The question is at which biaxial strain in the (0001) plane the in-plane stress of La2Cu2SnPb (P-6m2) reaches −1.11 GPa, within 0.20 GPa. I answered it with PBEsol calculations in VASP. Only -1.6, -0.8, +0.8 and +1.6 % are available as settings for the runs.

The first run, at +1.6 %, gives 2.10 GPa.
So far the value is too high. The next setting follows from the fact that more stretching needs more tensile stress, which points to −0.8 %. Its result is −1.21 GPa.
That is within the tolerance, so the search stops here.